This search targets a density of 3.36 g/cm³, within 0.01 g/cm³, for MgBe3Ge4P8 (C2). The variable is the biaxial strain in the (001) plane, and PBEsol calculations in VASP 6.6.1 supply each value. Runs are available at -2.25, -1.5, -0.75 and 0 % and at no other settings.

Starting at 0 %, we find 3.33 g/cm³. The current result is too low, and stretching a crystal usually lowers its density. The next run therefore uses −1.5 % and yields 3.40 g/cm³. From the last two runs, a linear estimate gives about −0.64 %. The nearest setting we can use is −0.75 %, which yields 3.36 g/cm³. This is within the tolerance of the target value, so the search ends.